The study searches 15 crystals of space group I-4 for one with a formation energy of -2.98 eV/atom, within 0.10 eV/atom. We compute the formation energy for one candidate after another, using r2SCAN in GPAW. Earlier calculations give the mean nearest-neighbour distance of each candidate, as the table lists.

| candidate | mean nearest-neighbour distance (Å) |
|---|---|
| ZnCdSn2As4 | 2.5325 |
| WMoPb2O8 | 1.9147 |
| CaZrTiPbO6 | 2.0947 |
| ZnIn2S4 | 2.3808 |
| KGa2AuTe4 | 2.7334 |
| ZnAlGaS4 | 2.2801 |
| Al2CuAgTe4 | 2.6305 |
| ZnCdSnPbAs4 | 2.5463 |
| InCu2BTe4 | 2.4396 |
| BaCaZrHfO6 | 2.1955 |
| MgCu2GeTe4 | 2.6041 |
| TiSnSe4 | 2.4253 |
| NaAl2AgTe4 | 2.6996 |
| ZnIn2Te4 | 2.7037 |
| Ga4InSb5 | 2.6713 |

Among crystals of space group I-4, a larger mean nearest-neighbour distance mostly goes with a higher formation energy, according to earlier results. The search uses this to pick the next candidate.

Our first calculation, on ZnIn2Te4, returns -0.51 eV/atom. Since the value lies above the target, we choose a smaller mean nearest-neighbour distance and calculate CaZrTiPbO6 (2.0947 Å), which gives -3.03 eV/atom. It is the crystal the search is after, so no further candidate is checked.